Setting the uniaxial stress of NbSiC2 (P3m1) by strain along [11-20] under uniaxial stress

Sought here is the strain along [11-20] under uniaxial stress at which NbSiC2 (P3m1) attains a uniaxial stress of 2.9 GPa, within 0.6 GPa, as calculated with PBEsol in VASP. Only the following settings are available for the runs: -2, -1, +1 and +2 %.

At -1 %, the first run gives -2.9 GPa. So far the value is too low. Since more stretching needs more tensile stress, the next setting lies on the side that corrects this, and +1 % gives 2.8 GPa. With this, the search is complete after two runs.